Calculations in MACE 0.3.16 with MACE-MPA-0 give the maximum zone-centre phonon frequency without LO shift of one candidate at a time. The search covers 14 crystals of space group Ima2. The target is 247.6 cm⁻¹, within 10.0 cm⁻¹. Below is the bulk modulus of each candidate, taken from earlier calculations.

| candidate | bulk modulus (GPa) |
|---|---|
| FeCoB | 239.47 |
| HfTaSi | 188.54 |
| CoPtB | 255.80 |
| CoNiB | 246.32 |
| FeSiPb | 88.69 |
| ZrWSi | 190.20 |
| Hf2TeS3 | 36.14 |
| TiTaSi | 177.43 |
| Ba2ZnBiAs | 31.70 |
| TaNbSi | 244.31 |
| ZrTaSi | 161.12 |
| Ta2NbC3 | 258.97 |
| FeNiB | 235.05 |
| CoPdB | 208.17 |

The choice is guided by earlier results. In crystals of space group Ima2, a higher bulk modulus mostly comes with a higher maximum zone-centre phonon frequency without LO shift.

We start with TaNbSi. The result is 354.7 cm⁻¹.

That is too high. So a crystal with a lower bulk modulus comes next: HfTaSi, whose bulk modulus is 188.54 GPa. It gives 303.9 cm⁻¹.

Above target, so the search turns to a lower bulk modulus. ZrTaSi has 161.12 GPa and gives 290.0 cm⁻¹.

Next comes a linear estimate: a bulk modulus of about 77.48 GPa. That points to FeSiPb, whose bulk modulus is 88.69 GPa. It gives 196.0 cm⁻¹.

After four runs, no match has turned up. The guiding rule, together with these results, places the wanted bulk modulus between 88.69 GPa and 161.12 GPa. No candidate left to try lies inside that window. Of all the crystals computed, ZrTaSi came nearest, with 290.0 cm⁻¹.